Let's find a crystal among 13 crystals of four elements whose estimated Vickers hardness is 4.1 GPa, within 0.2 GPa. We run VASP 6.6.1 with PBEsol on one candidate at a time.

Earlier calculations give us the volume per atom of every candidate, as listed here:

| candidate | structure | volume per atom (Å³) |
|---|---|---|
| Al3InSb3As | R3m | 28.84 |
| AlGa2P2N | Cm | 16.74 |
| Al2InAsP2 | Cm | 22.76 |
| AlIn3Sb2P2 | Amm2 | 28.36 |
| AlIn2As2N | I-4m2 | 21.66 |
| AlIn2AsN2 | I-4m2 | 16.77 |
| B6SbAsP4 | C222 | 12.83 |
| Al2InAs2P | I-4m2 | 23.64 |
| Al2In2Sb3As | Pm | 30.13 |
| AlGaIn3P5 | Imm2 | 23.22 |
| Al2Ga3Sb4As | Cm | 27.60 |
| Al2Ga3InP6 | P3m1 | 21.06 |
| Ga3InSbAs3 | Cm | 25.50 |

For crystals of four elements, earlier results suggest that a larger volume per atom mostly goes with a lower estimated Vickers hardness. That tells us which candidate to try.

We start with AlGaIn3P5, and its estimated Vickers hardness comes out as 5.7 GPa.

The result exceeds the target. The next choice, Ga3InSbAs3, has a larger volume per atom of 25.50 Å³ and gives 5.0 GPa.

The linear estimate from the last two results is a volume per atom of about 28.43 Å³. We take AlIn3Sb2P2 (28.36 Å³), the closest one left, and get 4.0 GPa.

That settles it: this is the crystal we were looking for, found after three runs.